Here we look for a crystal among 14 crystals of space group R-3m that contain oxygen with a density of 7.2 g/cm³, within 0.1 g/cm³, calculating the density with PBEsol in SIESTA candidate by candidate. Each candidate's mean atomic mass is already available, as listed here.

| candidate | mean atomic mass (u) |
|---|---|
| InCuO2 | 52.6 |
| NaFeO2 | 27.7 |
| Fe3Co2O5 | 36.5 |
| RbKSn2O3 | 58.6 |
| K2CdSe2O6 | 40.4 |
| VOF | 28.6 |
| LiNiO2 | 24.4 |
| LuAgO2 | 78.7 |
| CuBiO2 | 76.1 |
| LiInAg6O4 | 69.4 |
| LiGaO2 | 27.2 |
| InCu3O2 | 56.2 |
| Li4Fe3NiO8 | 23.9 |
| Mg3ZnSi2O8 | 23.0 |

Earlier results for crystals of space group R-3m that contain oxygen show that those with a higher mean atomic mass mostly have a higher density, which helps guide the choice.

A first calculation for Li4Fe3NiO8 yields a density of 4.9 g/cm³. The value falls short, so the search turns to RbKSn2O3, whose mean atomic mass is higher at 58.6 u. Its result is 4.4 g/cm³. With RbKSn2O3, the result went the wrong way. The mean atomic mass alone does not decide the outcome, and the search carries on. To bring the value up, a crystal with a higher mean atomic mass is needed. LuAgO2, with a mean atomic mass of 78.7 u, gives 8.4 g/cm³. From a straight line through the last two points, the target corresponds to a mean atomic mass of roughly 72.7 u. Among the remaining crystals, LiInAg6O4 with 69.4 u comes closest. It gives 6.5 g/cm³. The last two results, joined by a straight line, suggest a mean atomic mass of about 72.8 u. Next is therefore CuBiO2, at 76.1 u, the nearest remaining candidate, giving 7.3 g/cm³. That matches 7.2 g/cm³ within the tolerance, so this crystal is the one sought, found after five runs.